**Finding the pressure that gives KAgBr2 (P-3m1) a chosen mean nearest-neighbour distance**

The goal is a mean nearest-neighbour distance of 2.982 Å for KAgBr2 (P-3m1), with a tolerance of 0.004 Å. We vary the pressure and calculate each case with r2SCAN in VASP. The available settings are limited to 0, 1, 2 and 3 GPa. Other settings cannot be computed.

The first run, at 0 GPa, gives 3.013 Å. Here the result is too high. Since pressure usually brings the atoms closer together, we can tell where to look rather than guess. The next run uses 1 GPa, and it yields 2.981 Å. This is within the tolerance of the target, so the search ends after two runs. The runs can also be interpolated. This gives about 0.97 GPa as the setting for exactly 2.982 Å.